### Among crystals that contain sulfur, one crystal with the wanted formation energy

Calculations with TPSS in VASP are used to identify which of 13 crystals that contain sulfur reaches a formation energy of -1.18 eV/atom, within 0.05 eV/atom. The candidates are treated one at a time. For each candidate, the mean atomic mass is available in advance, as shown here.

| candidate | structure | mean atomic mass (u) |
|---|---|---|
| Ga2TeS2 | I4_1md | 66.2 |
| SrSO3 | P2_1/m | 33.5 |
| Cd2SnPb2S5 | R3m | 91.8 |
| Ni3S2 | R32 | 48.0 |
| Sn2SeS | P4/mmm | 87.1 |
| Cd2SeS | P3m1 | 84.0 |
| CoS | NiAs type | 45.5 |
| MgCd2Se2S | P3m1 | 73.2 |
| SnSO3 | P2_1/m | 39.8 |
| MgS | P6_3mc | 28.2 |
| VS | NiAs type | 41.5 |
| GaInS3 | Cc | 56.1 |
| KSbS2 | R-3m | 56.2 |

For crystals that contain sulfur, earlier work suggests a general tendency: where the mean atomic mass is higher, the formation energy is mostly higher as well. The search makes use of this. Calculated first, KSbS2 has a formation energy of -0.72 eV/atom. Since the value is too high, the next candidate should have a lower mean atomic mass. SnSO3, with 39.8 u, gives -1.19 eV/atom. With this value close to -1.18 eV/atom, the search has found its crystal after two runs.